The search described here concerns the strain along [11-20] under uniaxial stress at which the minimum direct gap of SiGe (wurtzite) attains 0.842 eV, allowing a deviation of 0.008 eV. It relies on calculations with mBJ, run in VASP 6.6.1. Structural relaxation preceded these calculations and was performed with PBE. Only the settings -4.5, -3, -1.5 and 0 % are accessible to calculation.

An initial calculation at 0 % yields 1.013 eV. Because the initial run employed an extreme setting and its result exceeded the target, the search can continue in one direction only. The setting -3 % is taken next and yields 0.962 eV. The last step went in the right direction but not far enough. The next run is therefore made at -4.5 %, further along, and gives 0.845 eV. With this result the target of 0.842 eV is met within the tolerance, and the search is complete.